Here the aim was a Debye temperature of 126.52 K, within 20.00 K, among 12 crystals that contain potassium. Each candidate was calculated in turn at the MACE-MPA-0 level in MACE 0.3.16.

For every candidate, the mean atomic mass is available beforehand, as listed below.

```
candidate              mean atomic mass (u)
KNa2PS4 (I-42m)                          31
K3NaTe2O6 (P-3)                          41
K2NbRuO6 (Fm-3m)                         37
CsRbK2Nb4O12 (I4/mmm)                    43
K6BiAs (P4/mmm)                          65
KLaRu2O6 (P4/mmm)                        48
KAl9Co2 (P6/mmm)                         33
KScHf2O6 (C2/m)                          54
RbK3Sn2I12 (P1)                         109
KTlAg6Se4 (Cm)                          101
K2PdF4 (I4/mmm)                          37
KSrNbPO6 (F-43m)                         35
```

The choice of the next candidate was based on earlier results for crystals that contain potassium, in which a higher mean atomic mass mostly accompanies a lower Debye temperature.

With KScHf2O6 as the first candidate, the Debye temperature is 371.74 K. Next, KTlAg6Se4 was chosen for its higher mean atomic mass of 101 u, since the previous value was too high. It yields 127.91 K. This crystal is therefore the one sought, and the search ended after two runs.